The task: find which of 15 crystals that contain calcium reaches a maximum zone-centre phonon frequency without LO shift of 341.6 cm⁻¹, within 30.0 cm⁻¹, calculating one candidate at a time with PET-MAD-S 1.6 in UPET.

The table lists the mean nearest-neighbour distance of each candidate from earlier calculations.

| candidate | structure | mean nearest-neighbour distance (Å) |
|---|---|---|
| Ca3GeO | Pm-3m | 2.5475 |
| CaZn2Sb2 | P-3m1 | 2.7913 |
| CaMgBiF | P4/nmm | 2.6615 |
| CaAl2 | P6/mmm | 2.8572 |
| CaAlInTe2S2 | C2 | 2.4610 |
| CaHfZnIr | F-43m | 2.9014 |
| Ca2ZnWO6 | I4/m | 2.0237 |
| Ca6As3P | R-3m | 2.9157 |
| CaGeCS | Pmm2 | 2.1896 |
| Ca3Zr3Sn2C2 | P-4m2 | 2.5231 |
| Ca2WMoO8 | I-4 | 1.8932 |
| CaCdAsI | Pmm2 | 2.7679 |
| SrCaSn2Se6 | Imm2 | 2.7579 |
| Ca3PbO | Pm-3m | 2.6219 |
| Ca3SnO | Pm-3m | 2.6101 |

The choice is guided by earlier results for crystals that contain calcium: where the mean nearest-neighbour distance is larger, values of maximum zone-centre phonon frequency without LO shift are mostly lower. First comes Ca6As3P, which gives 269.1 cm⁻¹. That is too low, so a crystal with a smaller mean nearest-neighbour distance comes next: CaZn2Sb2, with 2.7913 Å. It gives 181.8 cm⁻¹. Moving to CaZn2Sb2 took the result away from the target, so the mean nearest-neighbour distance is only a rough guide. The search goes on. As the value is below the target, Ca3SnO is chosen next for its smaller mean nearest-neighbour distance of 2.6101 Å. It yields 291.6 cm⁻¹. Through the last two results, a straight line meets the target near a mean nearest-neighbour distance of 2.5276 Å. Ca3Zr3Sn2C2, with 2.5231 Å, is closest of those left and gives 602.1 cm⁻¹. This is above the target. A candidate with a larger mean nearest-neighbour distance should help, and Ca3GeO has one, at 2.5475 Å. Its result is 342.9 cm⁻¹. That meets the target of 341.6 cm⁻¹, and the search stops after five runs.